The biaxial strain in the (0001) plane at which Pt6RhIr (P-6m2) reaches a target density

At which biaxial strain in the (0001) plane does the density of Pt6RhIr (P-6m2) come to 20.549 g/cm³, within 0.040 g/cm³? Calculations with SevenNet-0 in SevenNet 0.13.0 are used to answer this. Calculations are available only at the following settings: -3.6, -2.4, -1.2 and 0 %.

At 0 %, the first run yields 19.751 g/cm³.

The next run uses -1.2 % and gives 19.979 g/cm³. This choice follows from the value so far being too low, since stretching a crystal usually lowers its density.

On a straight line through the two latest runs, the target falls at about -4.2 %. At -3.6 %, the nearest setting, the value is 20.530 g/cm³.

As this falls within the tolerance, the search is complete.